At which share of Pb replaced by Ag does the maximum zone-centre vibration frequency of Pb (fcc) reach 122 cm⁻¹, within 6 cm⁻¹? We answer this with PET-OMAD-S calculations in UPET 0.3.1. For this question, the workflow performs runs at 0, 25, 75 and 100 % and at no intermediate setting.

A first run at 100 % returns 174 cm⁻¹. An extreme setting gives the first value, and that value is too high. The search therefore continues on the one remaining side with 25 %, which returns 77 cm⁻¹. A straight line through the two latest results meets the target near 60 %, so the next run uses 75 % and returns 126 cm⁻¹. The target of 122 cm⁻¹ is met within the tolerance, so no further run is needed.